## Crystals that contain osmium screened for a target Debye temperature

This memo describes a search among 10 crystals that contain osmium for a crystal whose Debye temperature is 427.4 K, within 8.0 K. Each candidate is calculated in turn with PET-OMat-S in UPET. The known mean atomic mass of all candidates is listed below.

| candidate | structure | mean atomic mass (u) |
|---|---|---|
| Al2RhOs | Heusler | 86.8 |
| TiOs | CsCl type | 119.0 |
| NbOs2 | cubic Laves | 157.8 |
| Al3GaOs2 | C2 | 88.5 |
| Al8FeRuOs2 | Pm | 62.8 |
| RuOs3P8 | C2/m | 76.6 |
| Lu3ScOs8 | P3m1 | 174.3 |
| Ta2OsW | Heusler | 184.0 |
| Ti8Mn4Be3Os | Pm-3m | 51.2 |
| RbOs2S6 | Fd-3m | 73.1 |

Among crystals that contain osmium, a higher mean atomic mass has mostly gone together with a lower Debye temperature in earlier results, and the search uses this to choose the next candidate.

The first candidate is Ta2OsW, and its Debye temperature comes out at 341.1 K. Since the value is too low, the next choice is TiOs, with a lower mean atomic mass of 119.0 u. The result is 425.4 K. This crystal meets the requirement, and the search ends here.